Candidates are calculated one after another until one has a lattice parameter a of 5.985 Å, within 0.020 Å. The pool holds 11 crystals of space group Cmmm that contain oxygen. The method is SCAN in VASP.

Already known for all candidates is the mean atomic mass. It appears in the table.

| candidate | mean atomic mass (u) |
|---|---|
| SiPbO4 | 49.9 |
| TiCO4 | 20.6 |
| TiGeO4 | 30.7 |
| TiSiO4 | 23.3 |
| NbV3O8 | 31.1 |
| ScNbO4 | 33.6 |
| HfGe2SnO8 | 47.5 |
| HfSnO4 | 60.2 |
| Mg3HgO4 | 42.2 |
| AlWO4 | 45.8 |
| LuNbO4 | 55.3 |

This search draws on earlier results for crystals of space group Cmmm that contain oxygen. In those, the lattice parameter a was mostly larger when the mean atomic mass was higher. The next candidate is chosen accordingly.

The search starts with HfGe2SnO8. The result is 6.472 Å. The value is too high. The search moves to a lower mean atomic mass. For TiCO4, with 20.6 u, the result is 5.994 Å. This crystal meets the target of 5.985 Å. The search ends here.